# Tuning the density of BeS (zinc blende) by share of Be replaced by Cu

The question was at which share of Be replaced by Cu the density of BeS (zinc blende) reached 3.694 g/cm³, within 0.100 g/cm³. I answered it with calculations using PBEsol in the unnamed plane-wave code. Runs were possible at 0, 25, 50, 75 and 100 % and at no other settings.

At 75 %, the first result was 4.225 g/cm³. The value was above the target, but a single run gave no direction, so I tried 50 % as well. That gave 3.688 g/cm³. That matched the target of 3.694 g/cm³ within the tolerance, so I stopped. For exactly 3.694 g/cm³, interpolating between the runs gave a setting of about 50.3 %.